Reaching a chosen density in GaInS3 (Cmc2_1) by adjusting the biaxial strain in the (010) plane

We determine the biaxial strain in the (010) plane at which the density of GaInS3 (Cmc2_1) reaches 4.23 g/cm³ within 0.01 g/cm³, using r2SCAN+D3(BJ) calculations in the unnamed plane-wave code. The accessible settings are limited to -1.5, -0.75, 0, +0.75 and +1.5 %.

At 0 %, the initial calculation yields 4.19 g/cm³.

Physical reasoning sets the next step: stretching a crystal usually lowers its density. As the value is too low, the search continues at -0.75 % and obtains 4.23 g/cm³. Agreement with the target of 4.23 g/cm³ is within the tolerance, which concludes the search after two runs.